### Screening crystals that contain manganese for a target Young's modulus

The search covers 12 crystals that contain manganese, with the goal of a Young's modulus of 231 GPa within 7 GPa. One candidate at a time is calculated with SevenNet-0, run in SevenNet.

Earlier calculations provide the mean nearest-neighbour distance for every candidate. These values are collected in the following table.

| candidate | mean nearest-neighbour distance (Å) |
|---|---|
| MnFe2CoB2 (Cm) | 2.088 |
| Mn3Co4WP4 (Pm) | 2.249 |
| MnFeB2 (Amm2) | 1.976 |
| GdMn2AlAs (I4mm) | 2.547 |
| MnCo3Ni2Pt2 (C2/m) | 2.578 |
| Mn4Co8PbSb3 (Pm-3m) | 2.581 |
| Zr2NbMn8Al (P3m1) | 2.506 |
| VMnZnAl9 (P-6m2) | 2.618 |
| SmMn2AlAs (I4mm) | 2.563 |
| Mn4Co8Pb3Sb (Pm-3m) | 2.606 |
| Ca2VMnO6 (P4/mmm) | 2.044 |
| ZrHfMn (Imma) | 2.697 |

The search is guided by a trend seen in earlier results for crystals that contain manganese, where a larger mean nearest-neighbour distance mostly comes with a lower Young's modulus.

1. The first calculation, for Mn4Co8Pb3Sb, yields a Young's modulus of 85 GPa.
2. Since the last result is too low, Ca2VMnO6 is chosen next for its smaller mean nearest-neighbour distance of 2.044 Å. The calculation gives 162 GPa.
3. To raise the value toward the target, we move to a smaller mean nearest-neighbour distance with MnFeB2, whose mean nearest-neighbour distance is 1.976 Å. Its result is 235 GPa.

This crystal meets the requirement, and the search is complete after three runs.